Which of 9 films that contain gallium has a band gap of 1.8 eV, within 0.1 eV? The band gap is calculated with r2SCAN in GPAW, one candidate at a time. The mean nearest-neighbour distance of every candidate is known from earlier calculations:

```
candidate          crystal structure    film  mean nearest-neighbour distance (Å)
GaAlAs2(11-20)                   R3m   6.0 Å                               2.4418
GaIn2Sb2As(11-20)               P3m1   4.4 Å                               2.6068
Ga2InSbAs2(100)                 Imm2   8.4 Å                               2.5108
Ga3AlAs4(11-20)                 P3m1   4.0 Å                               2.3943
Ga2Au(111)              antifluorite  14.0 Å                               2.6291
Al2GaAs3(11-20)                 P3m1   4.0 Å                               2.3887
GaAs(110)                zinc blende   6.0 Å                               2.4457
GaFe(110)                  CsCl type  10.2 Å                               2.5512
AlGaS3(001)                     C2/m  20.3 Å                               2.2805
```

Among films that contain gallium, earlier results link a larger mean nearest-neighbour distance to a smaller band gap in most cases. The search uses this.

The search starts with GaAs(110), which gives 0.5 eV. Since the result lies below the target, AlGaS3(001) comes next, with a smaller mean nearest-neighbour distance of 2.2805 Å. Its value is 1.8 eV. That matches the target of 1.8 eV, so this is the crystal sought. The search ends after two runs.